At which shear strain between [100] and [001] does Si9Ge (Imm2) reach a mean nearest-neighbour distance of 2.356 Å, within 0.001 Å? We determine this by Tersoff calculations with LAMMPS 22 Jul 2025. For this question, only the settings 0, +2.25, +4.5 and +6.75 % are open to us in the runs.

The starting point is +6.75 %, with a result of 2.337 Å. Because the opening run was made at an extreme setting and already gave a value that is too low, the search can only move in one direction. We continue with +4.5 %, which yields 2.344 Å. A straight line through the two latest points gives about +0.6 %. We run the nearest available setting, 0 %, and get 2.356 Å. This lies within the tolerance around the target of 2.356 Å, so the search ends after three runs.